I wanted to find the share of Ti replaced by Hf at which Y2Ti2O7 (Fd-3m) has a formation energy of -3.51 eV/atom (tolerance 0.01 eV/atom), so I ran SevenNet 0.13.0 with SevenNet-l3i5+D3(BJ) at several settings. I can't choose the setting freely. The runs can be done at 0, 25, 50, 75 and 100 % and at no other values.

At 75 %, the first result was -3.57 eV/atom. This was too low. To see which way the value moves, I ran 100 % as well and got -3.63 eV/atom. The last two runs, joined by a straight line, point to about 50 %. I went with 50 %, the closest I could do, which gave -3.51 eV/atom. Close enough to the target, so I stopped here.

The table below collects the runs described above, in the order in which I made them.

| share replaced (%) | formation energy (eV/atom) |
|---|---|
| 75 | -3.57 |
| 100 | -3.63 |
| 50 | -3.51 |